A value of the biaxial strain in the (001) plane is sought for which Al6CoPtRu4 (P4/mmm) has a strain normal to the plane of 0.4 %, within 0.1 %. The strain normal to the plane is calculated with r2SCAN using VASP. Runs are limited to the following settings: -1, -0.5, +0.5 and +1 %.

The first run, at +0.5 %, gives −0.4 %.

The current value being too low, the next setting is taken on the side indicated by the fact that a crystal that is stretched in a plane usually gets thinner across it. At −0.5 %, 0.4 % is found.

With this result inside the tolerance, the search is complete after two runs.